### Which of the crystals of four elements has the wanted maximum zone-centre phonon frequency without LO shift

This entry searches 12 crystals of four elements for one with a maximum zone-centre phonon frequency without LO shift of 259.6 cm⁻¹, within 20.0 cm⁻¹. Each candidate is calculated in turn with PET-OMat-S in UPET. The mean atomic mass of each candidate is already known and listed below.

| candidate | structure | mean atomic mass (u) |
|---|---|---|
| AlInCu2Au2 | P-6m2 | 110 |
| Al4Ni2IrRu | Pmm2 | 65 |
| Al2Ga3Sb2N3 | R3m | 55 |
| Al3In2Sb4P | R3m | 83 |
| Al2In4Sb3As3 | P3m1 | 92 |
| AlGaNiRu | P4mm | 64 |
| Co2NiRuSi8 | C2/m | 42 |
| AlFePtRh | Pmmm | 95 |
| YSc2Ga3N6 | C2 | 39 |
| Li4CuAgBi2 | R3m | 77 |
| Zn2Pb2TeS3 | P3m1 | 96 |
| Cs3KAg2Sb2 | Pm | 112 |

Earlier results for crystals of four elements show that those with a higher mean atomic mass mostly have a lower maximum zone-centre phonon frequency without LO shift, which helps guide the choice.

The search starts with Al4Ni2IrRu, which gives 372.4 cm⁻¹. Too high. Moving to a higher mean atomic mass, the next choice is Al3In2Sb4P (83 u), which yields 403.8 cm⁻¹. The result for Al3In2Sb4P moved away from the target, against the rule of thumb, so the mean atomic mass is not all that counts. The search goes on. To bring the value down, a crystal with a higher mean atomic mass is needed. AlInCu2Au2, with a mean atomic mass of 110 u, gives 223.9 cm⁻¹. Too low. Moving to a lower mean atomic mass, the next choice is Zn2Pb2TeS3 (96 u), which yields 266.0 cm⁻¹. That matches 259.6 cm⁻¹ within the tolerance, so this crystal is the one sought, found after four runs.